Among 10 films with (100) faces that contain nitrogen, one with a minimum direct gap of 1.455 eV within 0.040 eV is sought. PBEsol calculations in VASP 6.6.1, one candidate at a time.

The mean nearest-neighbour distance of the candidates, from earlier calculations:

\begin{tabular}{lrrr}
\hline
candidate & crystal structure & film & mean nearest-neighbour distance (Å) \\
\hline
Sc2AlN3(100) & Cmc2\_1 & 16.0 Å & 1.965 \\
Sc3AlIn2N6(100) & C2/m & 14.3 Å & 2.148 \\
NaLiAsPN4(100) & I-4 & 9.9 Å & 1.788 \\
MgGeN2(100) & Pna2\_1 & 8.2 Å & 1.850 \\
Sc3Ga2N5(100) & C2/m & 13.5 Å & 2.066 \\
RbC2N3(100) & – & 9 Å, N at the surface & 1.488 \\
Sr4MgZnN4(100) & Cmmm & 8.1 Å & 2.153 \\
AlB2PN2(100) & Imm2 & 5.3 Å & 1.622 \\
AlB2N3(100) & I-4m2 & 8.1 Å & 1.588 \\
GaInN2(100) & Pmn2\_1 & 6.7 Å & 1.937 \\
\hline
\end{tabular}

Among films with (100) faces that contain nitrogen, those with a larger mean nearest-neighbour distance have mostly had a smaller minimum direct gap in earlier results, which guides the search.

The first candidate, RbC2N3(100), gives 4.506 eV. The result is too high, which points to a larger mean nearest-neighbour distance. The next candidate is therefore Sc3Ga2N5(100), with a mean nearest-neighbour distance of 2.066 Å, and it gives 0.908 eV. The last two results, joined linearly, point to a mean nearest-neighbour distance of about 1.978 Å. Of those left, Sc2AlN3(100) is closest (1.965 Å). Result 0.894 eV. Contrary to the rule of thumb, Sc2AlN3(100) moved the result away from the target. Something besides mean nearest-neighbour distance matters here. The search goes on. Since the target is undershot, the next candidate is MgGeN2(100), whose mean nearest-neighbour distance is smaller at 1.850 Å, and it returns 1.430 eV. Close enough to 1.455 eV, so this is the crystal sought.